Which of 12 crystals that contain tin has a Debye temperature of 283.2 K, within 10.0 K? The Debye temperature is calculated with PBEsol in VASP for one candidate at a time. Earlier calculations give the mean nearest-neighbour distance of each candidate, listed in the following table.

```
candidate                  mean nearest-neighbour distance (Å)
SnPbSe2 (P4/mmm)                                        3.0154
HfTiNi2Sn2 (P-4m2)                                      2.5735
Ca3Ga3GeSn2H3 (R3)                                      2.1120
ZrPdSn (half-Heusler)                                   2.7321
La2SnPbO6 (R-3)                                         2.1799
Ba2SnS3 (P-3m1)                                         3.0539
CdSnO2 (P4/mmm)                                         2.4185
ZrSnO3 (cubic perovskite)                               2.2363
BaAlSn (P-6m2)                                          3.0040
Ge5Sn (I-4m2)                                           2.5016
Si10GeSn (Pm)                                           2.3714
ZnSn3S4 (Pm-3m)                                         2.7946
```

For crystals that contain tin, earlier results indicate that the mean nearest-neighbour distance and the Debye temperature mostly move in opposite directions: a larger mean nearest-neighbour distance tends to accompany a smaller value of Debye temperature. The choice of candidates follows this.

1. Starting with HfTiNi2Sn2, the Debye temperature is found to be 372.6 K.
2. To bring the value down, the next candidate is SnPbSe2, with a larger mean nearest-neighbour distance of 3.0154 Å. Its result is 222.4 K.
3. The last two results, joined by a straight line, point to a mean nearest-neighbour distance of about 2.8365 Å. ZnSn3S4, with 2.7946 Å, is the closest remaining candidate and gives 277.9 K.

This crystal fulfils the condition, which concludes the search.